Goal: among 10 crystals that contain aluminium, find one whose effective hole mass is 0.336 mₑ, allowing 0.030 mₑ either way. We run rVV10 in the unnamed plane-wave code for one candidate at a time.

Earlier calculations give the band gap for each candidate:

| candidate | structure | band gap (eV) |
|---|---|---|
| RbKAl2Br8 | Cmmm | 2.0 |
| RbKAl2H8 | Cmmm | 2.5 |
| AlB5P6 | P-62m | 0.5 |
| AlBAs2 | Amm2 | 0.4 |
| Al2Si2TeS | P2/m | 1.0 |
| ZnAlGaSiAs4 | I-4 | 0.7 |
| AlGaS2Br2 | Pmm2 | 1.3 |
| Al2TeSe | R3m | 0.8 |
| Al2GaB3N6 | P-6m2 | 0.9 |
| AlB2N3 | Fmm2 | 3.0 |

To choose among the candidates, we lean on earlier results for crystals that contain aluminium. In those, a larger band gap mostly came with a larger effective hole mass. We start with ZnAlGaSiAs4, which gives 0.114 mₑ. That is too low, so we pick a crystal with a larger band gap next: Al2Si2TeS, whose band gap is 1.0 eV. It gives 0.348 mₑ. So this crystal matches within the tolerance, and the search stops here.